The question considered here is which of 12 crystals of three elements reaches a band gap of 4.610 eV to within 0.090 eV. Calculations in CP2K with PBE+D3 address it, candidate by candidate. Prior to these calculations, the crystal structures were relaxed with PBEsol.

Each candidate is listed below together with its mean atomic mass, which is already known.

\begin{tabular}{lr}
\hline
candidate & mean atomic mass (u) \\
\hline
InAlN2 (Pmc2\_1) & 42 \\
Cs2PbO3 (Cmcm) & 87 \\
KCu3S2 (C2/m) & 49 \\
SiTeO4 (Cmmm) & 37 \\
Cd2TeSe (R3m) & 108 \\
KBaNa4 (P-6m2) & 45 \\
Zn2SnO3 (Immm) & 50 \\
AlIn2Sb3 (I-4m2) & 104 \\
AlGa4N5 (R3m) & 38 \\
SiGe3O8 (C2/m) & 31 \\
Si2GeO6 (C2) & 25 \\
CsBaNa4 (P-6m2) & 60 \\
\hline
\end{tabular}

For crystals of three elements, previous results suggest that the mean atomic mass and the band gap tend to move in opposite directions: those with a higher mean atomic mass mostly have a smaller band gap. This serves as a guide in the present search. Starting with AlIn2Sb3, the calculated band gap is 0.255 eV. The result is below the target, which points to a crystal with a lower mean atomic mass. For Si2GeO6, with a mean atomic mass of 25 u, the value obtained is 4.575 eV. As this value is within the tolerance of the target, the search is concluded, and this crystal is the one sought.